Which of 10 crystals of space group C2/m has a volume per atom of 8.86 Å³, within 0.20 Å³? The volume per atom is calculated for one candidate at a time, with PBEsol in VASP.

The mean atomic mass is known for all candidates. It is listed below.

| candidate | mean atomic mass (u) |
|---|---|
| MnCoGe2 | 64.8 |
| TaNb5N6 | 60.8 |
| ScBN2 | 20.9 |
| In2Au3Sn | 156.5 |
| Ta2NbMoC4 | 74.8 |
| Li2ZnGeO4 | 27.0 |
| NbCoO4 | 36.0 |
| Li4MgCdO4 | 22.8 |
| Fe2Ni | 56.8 |
| ScTaPb2O6 | 73.6 |

Among crystals of space group C2/m, a higher mean atomic mass mostly goes with a larger volume per atom. This follows from earlier results and guides the search. The first candidate is Fe2Ni. Its volume per atom comes out at 10.34 Å³. Since the value is too high, we move to a lower mean atomic mass. The candidate is NbCoO4 (36.0 u), which gives 11.60 Å³. The result for NbCoO4 went the wrong way. The mean atomic mass is clearly not the only factor. The search goes on. Since the value is too high, we move to a lower mean atomic mass. The candidate is ScBN2 (20.9 u), which gives 9.04 Å³. This crystal is the one we looked for. The search ends here.